### Which biaxial strain in the (001) plane gives MoSi2 (I4/mmm) the right in-plane stress

So, for MoSi2 (I4/mmm): which biaxial strain in the (001) plane brings its in-plane stress to -11.8 GPa, to within 1.0 GPa? We'll work it out with optB88-vdW, using VASP. We can only run it at -2.4, -1.2, +1.2 and +2.4 %, so those are the settings to pick from.

Our first run is at +1.2 %, and it comes out at 5.1 GPa. We know that more stretching needs more tensile stress. With the current value too high, the sensible next step is -2.4 %, and that gives -11.9 GPa. This result meets the target within the tolerance, and with two runs made, we're finished. To hit -11.8 GPa exactly, interpolation between the runs suggests about -2.38 %.